For SiC (wurtzite), the pressure is sought that brings the width of the top valence band to 4.07 eV, within 0.01 eV, using r2SCAN calculations in the unnamed plane-wave code. Calculations are available only at -2, -1, 0, 3, 7, 15, 30, 50, 75 and 100 GPa.

Starting at 0 GPa, the value is 4.03 eV. This is too low, and a single run does not show which way to go. A second run at 30 GPa gives 4.33 eV. Drawing a straight line through the last two points puts the target near 4.0 GPa. At 3 GPa, the nearest available setting, the value is 4.06 eV. That result meets the target of 4.07 eV within the tolerance. The search stops after three runs.